### Search of crystals that contain sulfur for a target effective hole mass

Objective: identify which of 11 crystals that contain sulfur has an effective hole mass of 0.36 mₑ, within 0.02 mₑ. The effective hole mass is calculated with LAK in VASP, one candidate at a time. Before these calculations, all structures had been relaxed with PBE.

Candidate minimum direct gaps from earlier calculations are tabulated below.

```
candidate   structure  minimum direct gap (eV)
Zn2Pb2TeS3       P3m1                     1.84
SiGe3S8            C2                     2.62
Lu2ZnS4        spinel                     1.59
YbZnS2           R-3m                     3.59
Cd5Hg3SeS7        R3m                     0.34
HfTi3S8         P-4m2                     0.58
TaPb2BiS6        C2/m                     1.12
MgS            P6_3mc                     4.46
MgZn2SeS2        P3m1                     2.65
Lu2CdS4        spinel                     2.05
Rb2Pd3S4         Fddd                     1.71
```

The choice of candidate follows a trend seen in earlier results for crystals that contain sulfur. There, a larger minimum direct gap mostly comes with a larger effective hole mass. Starting with Cd5Hg3SeS7, the calculated effective hole mass is 0.30 mₑ. The last value is too low. Moving to a larger minimum direct gap, the next candidate is HfTi3S8, with 0.58 eV. It gives 0.35 mₑ. This crystal meets the target of 0.36 mₑ within tolerance. The search ends after two runs.